Selecting from crystals of two elements by Young's modulus

Among 9 crystals of two elements, the search looks for a Young's modulus of 114 GPa, within 10 GPa. Each candidate is calculated in turn with PBE in VASP 6.6.1.

Earlier calculations give the following volume per atom for the candidates.

| candidate | structure | volume per atom (Å³) |
|---|---|---|
| TaP | WC type | 15.925 |
| KPb2 | cubic Laves | 37.042 |
| TaN | I4_1md | 10.948 |
| GaIr | CsCl type | 14.301 |
| AgW3 | P2/m | 16.445 |
| CdO | wurtzite | 17.077 |
| LiPd | CsCl type | 13.376 |
| Fe3Sn | Cu3Au type | 13.846 |
| Ge3N4 | Fd-3m | 10.254 |

Among crystals of two elements, a larger volume per atom has mostly gone with a lower Young's modulus in earlier results, and the choice follows this.

1. The first candidate is CdO. Its Young's modulus comes out at 53 GPa.
2. Too low, so next is GaIr, with its smaller volume per atom (14.301 Å³). It comes out at 116 GPa.

This crystal is the one looked for, found after two runs.